Target bulk modulus: a search among crystals of space group Pmmm that contain gallium

Search over 10 crystals of space group Pmmm that contain gallium. Target bulk modulus: 45.52 GPa within 2.00 GPa. Each candidate is a separate PET-OMat-S calculation in UPET 0.3.1.

For each candidate, the formation energy is already known from earlier calculations. The values are:

| candidate | formation energy (eV/atom) |
|---|---|
| GaNi2Cu2Ag3 | 0.04 |
| Mn2Al4GaNi | -0.26 |
| HfTiGa4 | -0.29 |
| GaFe2Cu2Ag3 | 0.23 |
| Zn2GaInNi4 | -0.22 |
| Al3GaCu2 | -0.02 |
| Cr3GaB4 | -0.34 |
| Li2Al3Ga | 0.11 |
| Mn2AlGa | -0.23 |
| Ti2GaRh | -0.59 |

The search relies on earlier results for crystals of space group Pmmm that contain gallium. In these, the bulk modulus is mostly lower where the formation energy is higher.

First: Mn2Al4GaNi. Result: 116.37 GPa.

Too high. So the next pick has a higher formation energy. Li2Al3Ga, with 0.11 eV/atom, gives 44.82 GPa.

This is the crystal that was looked for. The search ends here.